For TiTaTe4 (P-3m1), we look for the strain along [11-20] under uniaxial stress at which the volume per atom comes to 24.900 Å³ within 0.020 Å³. All runs use PBE+D3(BJ) and are done in GPAW. Runs can be done at -4.5, -3, -1.5 and 0 %, but not at any setting in between or beyond.

The search begins at -4.5 %, with a result of 24.628 Å³. The value we have is too low, and we know that stretching a crystal usually gives it more volume. That points us to -3 %. This run gives 24.756 Å³.

From a straight line through the two latest results, the target should be reached at about -1.3 %. Running at -1.5 %, the nearest option, gives 24.911 Å³. This result is close enough, so no further runs are needed.